This search determines which of 11 crystals of three elements reaches a band gap of 1.204 eV within 0.200 eV. The band gap is obtained with HSE06 in the unnamed code, for one candidate per run. Structures used in these calculations had been relaxed with PBEsol. The following table gives the mean atomic mass of every candidate, which is available in advance.

| candidate | mean atomic mass (u) |
|---|---|
| SrAgAs (P4_2/mmc) | 90.1 |
| Sc3Ga2N5 (Immm) | 34.4 |
| LiBiO3 (P2_1/c) | 52.8 |
| SrTiO3 (cubic perovskite) | 36.7 |
| Si14SnPb (P-42m) | 44.9 |
| Y5GaN6 (P-6m2) | 49.9 |
| Hg3SeS2 (Cm) | 124.1 |
| Mn4Co3Pd (P4/mmm) | 62.9 |
| CdPb3Te4 (Pm-3m) | 155.6 |
| BaSrO4 (I422) | 48.2 |
| Li3PO4 (Pmn2_1) | 14.5 |

Among crystals of three elements, a higher mean atomic mass has mostly gone with a smaller band gap in earlier results. The next candidate is chosen on this basis.

For BaSrO4, the first crystal calculated, the band gap comes out as 4.093 eV. Since the value exceeds the target, the search moves to a higher mean atomic mass. SrAgAs, at 90.1 u, gives 1.162 eV. This is the crystal that was looked for. No further candidates are examined.